This section searches 12 crystals of space group P-6m2 for a Fermi velocity of 5.7 ×10⁵ m/s within 0.2 ×10⁵ m/s, calculating one candidate at a time with PBE in Quantum ESPRESSO. Earlier calculations provide the volume per atom for all candidates. These values are collected below.

```
candidate  volume per atom (Å³)
Fe2TeSe                  17.900
CaPbP                    27.409
ZrNbC2                   12.564
SrAlSi                   24.932
Ta2CN                    11.227
ZrHf3                    22.749
Co3Cu                    11.127
AlSn3                    25.349
AlTl3                    28.322
Ti2CN                    11.643
CoCu3                    11.630
NiCu3                    11.591
```

In earlier results for crystals of space group P-6m2, the volume per atom and the Fermi velocity mostly rise together, a larger volume per atom corresponding to a higher Fermi velocity. This trend directs the search. The first calculation, for Ta2CN, yields a Fermi velocity of 3.9 ×10⁵ m/s. The value lies below the target. Choosing a larger volume per atom, the next candidate is Fe2TeSe at 17.900 Å³, giving 2.8 ×10⁵ m/s. The result for Fe2TeSe moved away from the target, contrary to the rule of thumb, so the volume per atom alone does not determine the outcome. The search continues. Being below the target, the result points to a crystal with a larger volume per atom. For CaPbP, with 27.409 Å³, the calculation gives 6.2 ×10⁵ m/s. The last two results, connected by a straight line, point to a volume per atom of about 26.011 Å³. The next candidate is therefore AlSn3, whose volume per atom of 25.349 Å³ is closest. Its result is 10.4 ×10⁵ m/s. Contrary to expectation, the calculation for AlSn3 moves the result away from the target. The volume per atom is therefore not decisive by itself. The search is continued. Being above the target, the result points to a crystal with a smaller volume per atom. For ZrHf3, with 22.749 Å³, the calculation gives 3.4 ×10⁵ m/s. A straight line through the last two results places the target at a volume per atom of about 23.603 Å³. Of the remaining candidates, SrAlSi comes nearest (24.932 Å³), and it gives 5.7 ×10⁵ m/s. This crystal is therefore the one sought, and the search ends.